Looking for a target band gap among crystals of space group I-4

The goal: among 13 crystals of space group I-4, find a band gap of 0.93 eV. Within 0.10 eV is fine. The band gap comes from PBEsol, run in VASP 6.6.1, candidate by candidate.

What we know going in is the mean atomic mass of every candidate:

| candidate | mean atomic mass (u) |
|---|---|
| AlPS4 | 31 |
| CuAg2PSe4 | 78 |
| Zn2SiSnAs4 | 72 |
| CdAgAuSiSe4 | 95 |
| ZnIn2Se4 | 87 |
| Li2AlGaSe4 | 53 |
| GaInHgTe4 | 128 |
| LiLaTe2O8 | 44 |
| TaVAl2O8 | 34 |
| BaCaZrHfO6 | 54 |
| CdGePbTe4 | 129 |
| AlIn4SbAs4 | 91 |
| SiPbS4 | 61 |

We look at earlier results for crystals of space group I-4. Those with a higher mean atomic mass mostly show a smaller band gap. So we choose with that in mind. We start with AlIn4SbAs4. Its band gap comes out at 0.00 eV. Too low. So next we want a lower mean atomic mass. That's SiPbS4, at 61 u. It gives 0.85 eV. That is close enough to 0.93 eV. We are done after two runs.